The question was at which pressure the mean nearest-neighbour distance of In2Te3 (R-3m) would be 2.9186 Å, with a tolerance of 0.0010 Å. It was answered by runs with LDA in SIESTA 5.4.2. Only the settings 0, 0.5, 1 and 2 GPa were open to calculation.

Starting at 2 GPa, the calculation returned 2.9018 Å. The result up to this point was too low. Because pressure usually brings the atoms closer together, the setting was changed to 1 GPa. This gave 2.9130 Å.

From the last two runs, a linear estimate placed the target at roughly 0.50 GPa. The nearest setting available was 0.5 GPa, which gave 2.9190 Å. The target of 2.9186 Å was thereby met within the tolerance, and the search ended after three runs.